## Determination of the share of Se replaced by S that yields a target ionisation energy in ZrSe2 (single layer)

The question addressed here is at which share of Se replaced by S the ionisation energy of ZrSe2 (single layer) reaches 6.4 eV, within 0.1 eV. It is answered by PBEsol calculations in VASP 6.6.1. Calculations can be carried out only at 0, 33.3, 66.7, 83.3 and 100 %.

The initial run is made at 66.7 % and yields 6.1 eV.

This is below the target. To establish which way the value changes, a second run is made at 100 %, with the result 6.4 eV. Since this is within the tolerance, the search terminates here, having required two runs.